**Which biaxial strain in the (11-20) plane gives B2SbAs (R3m) the wanted volume per atom**

Which biaxial strain in the (11-20) plane puts the volume per atom of B2SbAs (R3m) at 17.09 Å³, allowing 0.06 Å³ either way? Runs with PET-MAD-S 1.6 in UPET 0.3.1 provide the answer. The calculations could be run only at 0, +1.5, +3 and +4.5 %.

At +3 %, the first calculation yields 16.67 Å³. The value stands too low at this point. Because stretching a crystal usually gives it more volume, the right move is clear. The search goes to +4.5 %. There it finds 17.11 Å³.

That is within the tolerance, so the search ends here. An exact 17.09 Å³ would lie at about +4.43 %, if we interpolate between the runs.